Finding the strain along [0001] under uniaxial stress that gives Ge3N4 (P6_3/m) the wanted mean nearest-neighbour distance

We looked for the strain along [0001] under uniaxial stress at which the mean nearest-neighbour distance of Ge3N4 (P6_3/m) comes to 1.850 Å, give or take 0.001 Å. All runs were done with PBE in the unnamed code. Runs exist for -1.6, -0.8, 0, +0.8 and +1.6 % and for no other settings.

A first calculation at 0 % comes out at 1.854 Å. The value so far is too high. Since stretching a crystal usually moves its atoms apart, the next setting to try is −0.8 %, which gives 1.850 Å. This lands within the tolerance around the target of 1.850 Å, so no further runs are needed.